BiFeO3 (R3c): the biaxial strain in the (0001) plane for a given minimum direct gap

Wanted is the biaxial strain in the (0001) plane at which the minimum direct gap of BiFeO3 (R3c) comes to 3.25 eV, give or take 0.01 eV. The answer comes from calculations with HSE06 in VASP 6.6.1. All calculations start from structures relaxed with r2SCAN. Results can be obtained at 0, +0.75, +1.5 and +2.25 % only.

The search starts at +2.25 %. The result is 3.21 eV. The first run used a setting at one end of the range. Its value was too low. Only settings on one side remain. The next run uses +0.75 %. It gives 3.28 eV.

A linear estimate from the last two runs puts the target at about +1.39 %. The closest setting on offer is +1.5 %. It gives 3.25 eV. This meets the target of 3.25 eV. The search took three runs.